Target: density of GaInAsP (R3m) equal to 5.08 g/cm³ ± 0.01 g/cm³, varying the biaxial strain in the (0001) plane. Method: PBEsol, run in VASP 6.6.1. Calculations are available only at the following settings: -1, -0.5, 0, +0.5 and +1 %.

Run 1: at 0 %, result 5.01 g/cm³.

The current result is too low, and stretching a crystal usually lowers its density. The search therefore moves to -0.5 %. Result: 5.05 g/cm³.

A straight line through the two most recent runs puts the target at roughly -0.88 %. The next run uses -1 %, the closest possible setting, and yields 5.09 g/cm³.

The tolerance is met, and no further runs are needed. The search took three runs.